A survey of crystals that contain indium for a target band gap

Among 11 crystals that contain indium, we seek one whose band gap is 0.555 eV within 0.020 eV, calculating candidates one by one with LDA in VASP. The mean nearest-neighbour distance of every candidate is already known from previous calculations. The values are as follows.

| candidate | mean nearest-neighbour distance (Å) |
|---|---|
| NbVIn2O8 (P2) | 1.8857 |
| Li5InTeN2 (P4/mmm) | 2.1094 |
| InN (zinc blende) | 2.1419 |
| GaInN2 (R-3m) | 2.1710 |
| In4SeS3 (Pm) | 2.5257 |
| Sc3InN4 (Pmmm) | 2.2199 |
| LiIn2Ir (Heusler) | 2.7699 |
| In3As2N (P3m1) | 2.3773 |
| TiInNi (Amm2) | 2.4662 |
| In2TeS (P2_1/m) | 2.7252 |
| LiInGe (half-Heusler) | 2.6978 |

Earlier results for crystals that contain indium show that those with a larger mean nearest-neighbour distance mostly have a smaller band gap, and this guides the choice of candidate.

The calculation for In4SeS3, the first candidate, yields 0.511 eV. To raise the result, a candidate with a smaller mean nearest-neighbour distance is needed, and TiInNi (2.4662 Å) is calculated next, giving 0.000 eV. Against expectation, TiInNi lies further from the target than before, which shows that the mean nearest-neighbour distance alone does not decide the outcome. We proceed with the search. Being too low, the result points towards a smaller mean nearest-neighbour distance. The choice falls on Sc3InN4 (2.2199 Å), which gives 0.526 eV. A straight line through the last two results puts the target at a mean nearest-neighbour distance of about 2.2063 Å. Of the remaining candidates, GaInN2 comes nearest (2.1710 Å), and it gives 0.543 eV. The result agrees with the target of 0.555 eV to within the tolerance, so this crystal is the one required.